## Search of films with (11-20) faces for a set value of electron affinity

Which of 14 films with (11-20) faces has an electron affinity of 3.3 eV, within 0.1 eV? To answer this, the electron affinity is calculated for one candidate at a time with PBEsol in Quantum ESPRESSO. The following table lists the band gap of the candidates, drawn from calculations carried out earlier.

```
candidate         crystal structure             film  band gap (eV)
CdPbTeSe(11-20)                 R3m            8.5 Å          0.842
GaTlAsP(11-20)                 P3m1            6.1 Å          0.438
GeSiC2(11-20)                   R3m  7.9 Å, H-capped          2.079
BeO(11-20)                 wurtzite           13.5 Å          6.083
AlGa3AsP3(11-20)                R3m            5.8 Å          0.286
LiScTe2(11-20)                  R3m            6.9 Å          1.069
AlCuO2(11-20)              P6_3/mmc            7.1 Å          1.539
CaCuP(11-20)               P6_3/mmc            6.0 Å          0.500
AlGa2P2N(11-20)                P3m1            7.3 Å          1.357
GaAlP2(11-20)                  P3m1           11.5 Å          1.434
AlAs(11-20)                wurtzite           12.0 Å          1.492
AlInBiP(11-20)                  R3m            8.6 Å          0.802
Li4NCl(11-20)                  R-3m            5.4 Å          1.404
ZnCdAsI(11-20)                  R3m            6.6 Å          1.595
```

Earlier results for films with (11-20) faces show that those with a larger band gap mostly have a smaller electron affinity. This trend, which holds for films with (11-20) faces, guides the choice of candidates.

Beginning with BeO(11-20), the result is 1.3 eV. That falls short, so the next candidate is ZnCdAsI(11-20), with a smaller band gap of 1.595 eV. The calculation gives 3.7 eV. On a straight line through the two latest results, the target corresponds to a band gap of about 2.343 eV. Among the remaining candidates GeSiC2(11-20) is nearest, with 2.079 eV. Its value is 2.7 eV. Summary of the unsuccessful search: according to the rule used and the results to date, the required band gap lies between 1.595 eV and 2.079 eV. No candidate left untried falls in that range. Closest value: 3.7 eV, obtained for ZnCdAsI(11-20).